Which of 11 crystals of four elements has an effective hole mass of 0.213 mₑ, within 0.050 mₑ? I calculated the effective hole mass with PBEsol in GPAW, one candidate at a time. For each candidate, the minimum direct gap is known from earlier calculations. Here are the values.

| candidate | structure | minimum direct gap (eV) |
|---|---|---|
| BaSc2TiO6 | Imm2 | 2.9 |
| K2ScCuI6 | Fm-3m | 1.7 |
| HfTiPb2S6 | Amm2 | 1.0 |
| Zn6Cd2SeS7 | P3m1 | 1.3 |
| Sc2SnPbO6 | Pmm2 | 1.3 |
| Zn2Al3InO8 | R-3m | 2.9 |
| AlGaTeS2 | Pmm2 | 2.3 |
| LiIn2CuSe4 | I-4 | 0.5 |
| Mg6Zn2Te7Se | Imm2 | 0.5 |
| ZrHfPb2O6 | Fm-3m | 2.3 |
| HfCd2SnO6 | P4/m | 1.3 |

To pick the next candidate, I leaned on a pattern seen in earlier results for crystals of four elements: where the minimum direct gap is larger, the effective hole mass is mostly larger as well.

The search opens with AlGaTeS2, whose effective hole mass turns out to be 1.688 mₑ. The value is too high, so the next candidate has a smaller minimum direct gap: LiIn2CuSe4, at 0.5 eV, giving 0.217 mₑ. This crystal fits the target of 0.213 mₑ, and I stopped there after two runs.